What we want is the share of Ta replaced by Nb at which TaCr2 (P6_3/mmc) has a volume per atom of 13.793 Å³, give or take 0.006 Å³. To find it, we run r2SCAN calculations in the unnamed plane-wave code. Our options for the calculation are 0, 25, 50, 75 and 100 %. Any answer has to be one of these.

Our first run is at 25 %, and it returns 13.704 Å³.

This falls short of the target. One result alone doesn't tell us which way to go, so a second run at 75 % follows and gives 13.764 Å³.

From a linear estimate based on the last two runs, the target should be near 99 %, so the next run is at 100 %, the nearest available, giving 13.795 Å³.

Here the result is inside the tolerance, and the search is done after three runs.